I looked for one of 12 crystals that contain silver with a minimum direct gap of 0.6 eV within 0.1 eV, calculating the candidates one by one with PBE in ABINIT. The structures had already been relaxed with PBEsol before any of these calculations.

Here are the candidates with their mean atomic mass, which we already know:

<table>
<tr><th>candidate</th><th>mean atomic mass (u)</th></tr>
<tr><td>K2VAgSe4 (Fddd)</td><td>69</td></tr>
<tr><td>Ag5PS4Cl2 (Amm2)</td><td>64</td></tr>
<tr><td>GaAgO2 (P6_3/mmc)</td><td>52</td></tr>
<tr><td>K2Ag2TeSe (P4mm)</td><td>83</td></tr>
<tr><td>TaNbAg2O6 (Fm-3m)</td><td>59</td></tr>
<tr><td>CuAgBr2 (P-4m2)</td><td>83</td></tr>
<tr><td>LiAg2BrCl2 (P3m1)</td><td>62</td></tr>
<tr><td>AlAgSe2 (I-42d)</td><td>73</td></tr>
<tr><td>AlAgO2 (P6_3/mmc)</td><td>42</td></tr>
<tr><td>Cs2InAgCl6 (Fm-3m)</td><td>70</td></tr>
<tr><td>AgH2ClO (Cmcm)</td><td>32</td></tr>
<tr><td>Ba2LaAg5Te6 (C2/m)</td><td>123</td></tr>
</table>

Past results for crystals that contain silver show the mean atomic mass and minimum direct gap moving in opposite directions for the most part, with a higher mean atomic mass generally meaning a smaller minimum direct gap. That shaped the order of the search.

1. The first candidate was TaNbAg2O6, with a minimum direct gap of 1.8 eV.
2. With the result too high, I turned to K2Ag2TeSe, which has a higher mean atomic mass (83 u), and obtained 0.6 eV.

So this is the crystal in question, and the search ended after two runs.